Among 9 crystals of space group I4_1/amd, a crystal with a maximum zone-centre phonon frequency without LO shift of 941.99 cm⁻¹, within 20.00 cm⁻¹, was sought. Candidates were calculated one after another with PET-OMAD-S in UPET 0.3.1. For each candidate, the mean nearest-neighbour distance from earlier calculations is collected in the table below.

```
candidate  mean nearest-neighbour distance (Å)
AgSn                                      3.01
SrSi2                                     2.60
ZrHfN2                                    2.24
LuNbO4                                    1.90
NbSiN2                                    1.92
TiTaN2                                    2.13
LiAg                                      2.77
YPO4                                      1.68
BaLi4N2                                   2.09
```

Among crystals of space group I4_1/amd, earlier results had shown that a larger mean nearest-neighbour distance was mostly accompanied by a lower maximum zone-centre phonon frequency without LO shift. I used this to choose the next candidate. Starting with ZrHfN2, the maximum zone-centre phonon frequency without LO shift was found to be 529.82 cm⁻¹. This was too low, so a crystal with a smaller mean nearest-neighbour distance was tried next: YPO4, with a mean nearest-neighbour distance of 1.68 Å. It gave 1027.19 cm⁻¹. Based on a linear estimate from the last two results, the target corresponded to a mean nearest-neighbour distance of about 1.78 Å. Next came LuNbO4, the nearest remaining candidate (1.90 Å), which gave 860.56 cm⁻¹. No candidate was found to meet the requirement. From the computed values and the search rule, the mean nearest-neighbour distance of the wanted crystal was expected to lie between 1.68 Å and 1.90 Å. None of the candidates not yet calculated fell there. The best result remained 860.56 cm⁻¹, obtained for LuNbO4, after three runs in total.